Which of these 10 crystals of space group Fmm2 has a maximum zone-centre phonon frequency without LO shift of 566.26 cm⁻¹, within 10.00 cm⁻¹? The maximum zone-centre phonon frequency without LO shift is calculated with PBEsol in VASP, one candidate at a time.

Earlier calculations give the volume per atom of each candidate, listed below.

```
candidate    volume per atom (Å³)
Cs2Pb2Br5Cl                  38.3
Na3SbAs2I2                   29.6
Si3Sn                        24.5
Si3Pb                        25.6
MgZnO2                       11.9
Sc2Ag2TeSe3                  28.0
Cs2SnI3Br3                   39.5
NbWMoSi6                     13.7
Si3Ge                        21.8
Si3SnO8                      20.1
```

Since earlier results for crystals of space group Fmm2 show a larger volume per atom mostly going with a lower maximum zone-centre phonon frequency without LO shift, the search follows that pattern when choosing candidates. The search begins with Si3Pb, at 459.99 cm⁻¹. Too low. We move to a smaller volume per atom and try Si3Ge (21.8 Å³), which gives 499.58 cm⁻¹. From the last two results, a straight line suggests a volume per atom of roughly 15.4 Å³. We try NbWMoSi6 (13.7 Å³), the nearest remaining, and get 413.16 cm⁻¹. With NbWMoSi6, the result moved away from the target instead of toward it. The volume per atom isn't all that counts, so we go on with the search. Since that is too low, we pick MgZnO2, whose volume per atom is smaller at 11.9 Å³. Its result is 561.66 cm⁻¹. This is the crystal the search was after, found after four runs.